For Si5Sn (P2_1/m), the biaxial strain in the (001) plane is varied until the mean nearest-neighbour distance comes within 0.001 Å of 2.374 Å. All runs use PET-MAD-S 1.6 in UPET 0.3.1. The settings that can be computed are -2, -1, 0, +1 and +2 %.

At 0 %, the first result is 2.386 Å.

So far the result is too high. Since stretching a crystal usually moves its atoms apart, the search moves to −2 %. The value there is 2.374 Å.

The search ends here, after two runs. The result is within the tolerance.